### Effect of biaxial strain in the (0001) plane on the mean nearest-neighbour distance of TiVN2 (R-3m)

Goal: find the biaxial strain in the (0001) plane at which TiVN2 (R-3m) has a mean nearest-neighbour distance of 2.069 Å, within 0.001 Å. We use r2SCAN calculations in VASP 6.6.1. The data set covers -2.25, -1.5, -0.75 and 0 % and no other settings.

First run: at 0 %, 2.075 Å. So far the result is too high. We know that stretching a crystal usually moves its atoms apart. This points to -1.5 %, which gives 2.064 Å. A straight line through the last two runs reaches the target at about -0.82 %. The nearest available setting is -0.75 %. It gives 2.070 Å. This is close enough to 2.069 Å. The search is complete.